The goal is a maximum zone-centre phonon frequency without LO shift of 792 cm⁻¹, with a tolerance of 10 cm⁻¹, among 10 crystals of space group I4/m. We work through them one by one with MACE-MPA-0 calculations in MACE 0.3.16. From earlier calculations, we already know the mean nearest-neighbour distance of each candidate:

\begin{tabular}{lr}
\hline
candidate & mean nearest-neighbour distance (Å) \\
\hline
ScHf4N5 & 2.26 \\
Sr2HfSnO6 & 2.19 \\
Ca2TaBiO6 & 2.13 \\
Sr2RuMoO6 & 2.14 \\
Mg4CdO5 & 2.09 \\
Mg2HfSnO6 & 2.10 \\
ZrHfPb2O6 & 2.21 \\
Ni4Re & 2.51 \\
HfSnPb2O6 & 2.20 \\
Lu2YAlO6 & 2.00 \\
\hline
\end{tabular}

We can lean on what is known for crystals of space group I4/m. There, those with a larger mean nearest-neighbour distance have mostly shown a lower maximum zone-centre phonon frequency without LO shift, and this guides the choice.

1. First we calculate Sr2HfSnO6. The result is 744 cm⁻¹.
2. We're under the target, so the next candidate should have a smaller mean nearest-neighbour distance. Ca2TaBiO6 has 2.13 Å, and it comes out at 778 cm⁻¹.
3. Using a straight line through the two latest results, we'd want a mean nearest-neighbour distance of about 2.11 Å. Among those left, Mg2HfSnO6 is nearest at 2.10 Å, and its result is 883 cm⁻¹.

So where does that leave us? Going by the results so far and the rule we used to steer the search, the crystal we want should have a mean nearest-neighbour distance somewhere between 2.10 Å and 2.13 Å. None of the candidates we haven't tried yet falls in that window. The closest we got was Ca2TaBiO6, at 778 cm⁻¹, so after three runs this is where the search ends without a match.